For SiO2 (rutile), the thickness of a film with (100) faces giving a mean nearest-neighbour distance of 1.7321 Å, with a tolerance of 0.0020 Å, was searched for. The calculations were carried out at the non-SCC DFTB level using DFTB+. Only the settings 6.3, 10.5, 14.7 and 18.9 Å can be used for the runs.

The search was started at 6.3 Å. The result was 1.7020 Å.
A value below the target was obtained in the first run, which used a setting at one end of the range. The search is therefore continued on the one remaining side, with 14.7 Å. The result is 1.7309 Å.
The target of 1.7321 Å is thus met within the tolerance, and the search is ended after two runs.